Solving for the biaxial strain in the (001) plane at which Ti7IrSi8 (Pm) reaches a target mean nearest-neighbour distance

We seek the biaxial strain in the (001) plane at which Ti7IrSi8 (Pm) has a mean nearest-neighbour distance of 2.452 Å, within 0.002 Å. The calculations use MACE-MPA-0 in MACE. The search is limited to the settings -1, -0.5, 0, +0.5 and +1 %.

The first run is at 0 %. It gives 2.459 Å. The value so far is too high. We know that stretching a crystal usually moves its atoms apart. The next setting is therefore −1 %. It gives 2.444 Å.

Draw a straight line through the last two points. It meets the target near −0.47 %. At −0.5 %, the closest setting, we get 2.451 Å. Target reached: at −0.5 %, the value is 2.451 Å. The search needed three runs.